I wanted one of 14 crystals that contain tantalum with a minimum direct gap of 3.20 eV, within 0.10 eV. The candidates were calculated one by one with PBE0 in VASP. Before these calculations, the structures had been relaxed with PBE, which is another method.

Known mean atomic mass for all candidates:

```json
[
  {"candidate": "Ta2O5", "structure": "C2/m", "mean atomic mass (u)": 63.13},
  {"candidate": "TaAlPb2O6", "structure": "P4/mmm", "mean atomic mass (u)": 71.83},
  {"candidate": "ScTaO4", "structure": "P2_1", "mean atomic mass (u)": 48.32},
  {"candidate": "Na3TaH6O7", "structure": "R3", "mean atomic mass (u)": 21.64},
  {"candidate": "YTaO4", "structure": "P2/c", "mean atomic mass (u)": 55.64},
  {"candidate": "TaNbAg2O6", "structure": "R3", "mean atomic mass (u)": 58.56},
  {"candidate": "TaCu3Te4", "structure": "P-43m", "mean atomic mass (u)": 110.25},
  {"candidate": "LuScTa2O8", "structure": "P2", "mean atomic mass (u)": 59.15},
  {"candidate": "Ta3VO10", "structure": "Pm", "mean atomic mass (u)": 53.84},
  {"candidate": "TaCu3S4", "structure": "P-43m", "mean atomic mass (u)": 62.48},
  {"candidate": "ScTaO4", "structure": "Cmmm", "mean atomic mass (u)": 48.32},
  {"candidate": "TaFeSb", "structure": "half-Heusler", "mean atomic mass (u)": 119.52},
  {"candidate": "LaYTa2O8", "structure": "P2", "mean atomic mass (u)": 59.81},
  {"candidate": "TaNbO5", "structure": "Pm", "mean atomic mass (u)": 50.55}
]
```

Looking at earlier results for crystals that contain tantalum, those with a higher mean atomic mass tend to have a smaller minimum direct gap. I used that to pick candidates.

Starting with LuScTa2O8, the calculated minimum direct gap is 6.46 eV. Since the result is above the target, I picked a crystal with a higher mean atomic mass, TaFeSb with 119.52 u, and got 3.20 eV. This crystal fits 3.20 eV, which means the search is over after two runs.